Matching a wanted effective hole mass within crystals of space group P-43m

We search 8 crystals of space group P-43m for an effective hole mass of 3.280 mₑ, within 0.060 mₑ. Each candidate is calculated in turn with rSCAN in GPAW 26.7.0.

The following table lists the band gap of the candidates. All values come from earlier calculations.

<table>
<tr><th>candidate</th><th>band gap (eV)</th></tr>
<tr><td>Ge3C5</td><td>1.34</td></tr>
<tr><td>KLi7O4</td><td>4.55</td></tr>
<tr><td>Li7AgO4</td><td>2.89</td></tr>
<tr><td>TaCu3S4</td><td>2.08</td></tr>
<tr><td>Na2Zn3Te4</td><td>1.38</td></tr>
<tr><td>Cd4H5F3</td><td>1.28</td></tr>
<tr><td>TaCu3Se4</td><td>1.77</td></tr>
<tr><td>TaCu3Te4</td><td>1.31</td></tr>
</table>

In earlier results for crystals of space group P-43m, the band gap and the effective hole mass mostly rise together. A larger band gap thus points to a larger effective hole mass. This guides the choice.

The first candidate is TaCu3S4. Its effective hole mass comes out at 0.816 mₑ.

The result is too low. We turn to a larger band gap and choose KLi7O4 (4.55 eV). It yields 3.297 mₑ.

This is the crystal that was sought.